My aim was a crystal with an elastic constant C44 of 234.00 GPa, within 5.00 GPa, chosen from 12 crystals of space group I-4 that contain nitrogen. I calculated each candidate's elastic constant C44 in turn with PET-MAD-S 1.6 in UPET 0.3.1. Earlier calculations already give the mean nearest-neighbour distance of each candidate, and I have collected them in the table below.

| candidate | mean nearest-neighbour distance (Å) |
|---|---|
| ZrSi5N8 | 1.75 |
| GeSn5N8 | 1.97 |
| SiGe5N8 | 1.80 |
| Mg2SiSnN4 | 1.88 |
| ScAl2InN4 | 1.96 |
| Ga5Sb4N | 2.31 |
| TiSi5N8 | 1.75 |
| Si5CN8 | 1.64 |
| HfSi5N8 | 1.75 |
| MgGePb2N4 | 2.03 |
| Zn2GaPN4 | 1.79 |
| Ge5SnN8 | 1.85 |

For crystals of space group I-4 that contain nitrogen, earlier results show a clear tendency: a larger mean nearest-neighbour distance mostly comes with a lower elastic constant C44. I let this guide the choice. First up is Ga5Sb4N, with an elastic constant C44 of 45.10 GPa. Falling short of the target, I turned to a crystal with a smaller mean nearest-neighbour distance, Si5CN8 at 1.64 Å. It gives 234.94 GPa. That meets the target of 234.00 GPa, so this crystal is the one.